The aim here is to find the strain along a shortest lattice vector under uniaxial stress that gives MoTeSe (single layer) a minimum direct gap of 1.330 eV, within 0.010 eV. All runs use PBE, in VASP 6.6.1. The calculations cover only the settings -3, -1.5, 0, +1.5 and +3 %.

Starting at 0 %, the value is 1.278 eV. The value is too low. The direction is not yet known. A second run at +3 % gives 1.166 eV. A straight line through the last two runs reaches the target at about -1.4 %. The nearest setting available is -1.5 %. It gives 1.331 eV. This lies close enough to the target of 1.330 eV. The search stops after three runs.